We want the biaxial strain in the (001) plane at which Ba2ZrTiO6 (Fm-3m) has a volume per atom of 14.9 Å³, give or take 0.1 Å³. To find it we run PBE calculations with VASP. We're limited here, because the only settings available for a run are 0, +1.5, +3 and +4.5 %.

First we try 0 %. That gives 14.0 Å³. What we have so far is too low. Physics helps here: stretching a crystal usually gives it more volume. Following that, the next setting is +3 %, and it gives 14.6 Å³.

The linear estimate from the last two runs is about +4.5 %. We take +4.5 %, as close as we can get, which gives 14.9 Å³. That result is within the tolerance, and the search ends.